**A target defect formation energy among point defects in crystals that contain scandium**

Let's search 11 point defects in crystals that contain scandium for one whose defect formation energy comes to 4.8 eV, within 0.3 eV, calculating one candidate at a time with r2SCAN in VASP 6.6.1.

We can write down the outward shift of the neighbours for each candidate, since earlier calculations already give it:

| candidate | crystal structure | defect | mean outward shift of neighbours (Å) |
|---|---|---|---|
| Sc2CO | R-3m | O vacancy, cell of 27 atoms | 0.054 |
| ScInN2 | P2/m | Sc-on-In antisite (site 2 of 2), cell of 24 atoms | −0.040 |
| Ba3Sc2HfO9 | P-3m1 | Ba vacancy (site 1 of 2), cell of 29 atoms | 0.050 |
| YScInN3 | Imm2 | Sc vacancy, cell of 29 atoms | 0.225 |
| LaScAl2O6 | Imm2 | Sc-on-La antisite, cell of 40 atoms | −0.207 |
| Sc6ZnGeN8 | P-42m | Zn-on-Sc antisite (site 3 of 3), cell of 32 atoms | −0.036 |
| Sc3Al2InN6 | C2 | Al vacancy (site 2 of 2), cell of 35 atoms | 0.169 |
| YSc2N3 | P-3m1 | N vacancy (next to 6 Sc), cell of 23 atoms | 0.073 |
| ScNiSb | half-Heusler | Sc vacancy, cell of 23 atoms | 0.018 |
| ScAlInN3 | P3m1 | In-on-Sc antisite, cell of 24 atoms | 0.039 |
| Sc5InN6 | P-3m1 | In-on-Sc antisite (site 3 of 3), cell of 36 atoms | 0.063 |

Going by earlier results for point defects in crystals that contain scandium, those whose outward shift of the neighbours is larger mostly have a defect formation energy that is higher. That steers the next pick.

The first candidate is the Ba vacancy in Ba3Sc2HfO9, and it gives 10.3 eV. The result exceeds the target, and the search turns to a smaller outward shift of the neighbours. The choice is the Sc-on-In antisite in ScInN2, at −0.040 Å, which yields −4.5 eV. A linear estimate from the last two results suggests an outward shift of the neighbours of roughly 0.017 Å. The nearest remaining candidate is the Sc vacancy in ScNiSb, with 0.018 Å, and it gives 4.0 eV. From a straight line through the last two results, we'd want an outward shift of the neighbours around 0.023 Å. That points to the In-on-Sc antisite in ScAlInN3 (0.039 Å), with a result of 4.8 eV. Here we have it: this crystal is the one we wanted.